Finding a target effective electron mass among crystals of space group I-42d

The goal is an effective electron mass of 0.83 mₑ, within 0.03 mₑ. The candidates are 12 crystals of space group I-42d. We calculate them one after the other with r2SCAN, using the unnamed plane-wave code.

The table below shows the minimum direct gap for each candidate. These values come from earlier calculations.

| candidate | minimum direct gap (eV) |
|---|---|
| BePbN2 | 0.488 |
| AlAuTe2 | 0.729 |
| AlAuS2 | 1.274 |
| GaAuS2 | 0.364 |
| LiYS2 | 3.538 |
| AlAuSe2 | 0.617 |
| NaAlS2 | 4.356 |
| In2AsP | 0.544 |
| ScCuSe2 | 1.455 |
| ZnSnP2 | 1.252 |
| Ga2GeTe | 0.690 |
| GeSe2 | 2.237 |

This rule holds for crystals of space group I-42d in earlier results: if the minimum direct gap is larger, the effective electron mass is mostly larger too. It guides the search.

1. The first candidate is AlAuS2. The calculation gives 0.19 mₑ.
2. The value is below the target. So the next crystal should have a larger minimum direct gap. LiYS2 has 3.538 eV, and it gives 0.82 mₑ.

This value is close enough to 0.83 mₑ. We have found our crystal.